The aim was to find the biaxial strain in the (001) plane that brings the mean nearest-neighbour distance of MgAg3 (Cu3Au type) to 2.895 Å, within 0.004 Å. The calculations used PBE in Quantum ESPRESSO 7.5. Calculations are available only at -2.4, -1.6, -0.8 and 0 %.

The initial run at −0.8 % resulted in 2.917 Å. So far the result is too high. It is known that stretching a crystal usually moves its atoms apart. The search therefore moves to −1.6 %. There the value is 2.894 Å. This lies within the tolerance of the target value. No further runs are needed. From interpolation between the runs, exactly 2.895 Å corresponds to about −1.565 %.